This protocol describes a search for the biaxial strain in the (001) plane at which the minimum direct gap of ZnSiN2 (P2_1/c) equals 3.258 eV within 0.005 eV. All runs use PBE in VASP 6.6.1. In this protocol, the allowed settings are fixed to -1.5, -1, -0.5 and 0 %. Intermediate settings cannot be run.

The starting point is 0 %, with a result of 3.185 eV.

We started at the edge of the range of settings, and the value obtained there falls short of the target. This leaves only one side open. The second step therefore takes -1 %, and the calculation returns 3.256 eV.

This lies within the tolerance around the target of 3.258 eV, so the search ends after two runs.